Calculations with PBE in VASP tell us at which thickness of a film with (11-20) faces the surface energy of CoAg (WC type) equals 1.034 J/m² within 0.010 J/m². The available runs use 4.1, 5.4, 6.8 and 8.1 Å, and nothing lies in between.

A first run at 6.8 Å returns 0.976 J/m². We need a second point, because the value is too low and one run does not show the way. At 5.4 Å we get 1.033 J/m². That is close enough to the target of 1.034 J/m², and the search ends here.